The task is to find a pressure for GaSb (zinc blende). At that pressure, the mean nearest-neighbour distance should be 2.623 Å, within 0.001 Å. Calculations with LDA in SIESTA 5.4.2 answer this. The settings at which a calculation may be performed are restricted to 0, 0.5, 1 and 2 GPa.

A first calculation at 0 GPa gives 2.634 Å.

So far the result was too high. It is known that pressure usually brings the atoms closer together. That pointed to 1 GPa as the next setting. The run gave 2.619 Å.

A linear estimate from the last two runs points to about 0.73 GPa. The run at 0.5 GPa is the nearest possible. Its value is 2.626 Å.

The search ends without a match. 0.5 GPa and 1 GPa are neighbouring settings. Their results bracket 2.623 Å. Both miss the tolerance. 0.5 GPa comes closest, with 2.626 Å. Linear interpolation puts the target at about 0.71 GPa.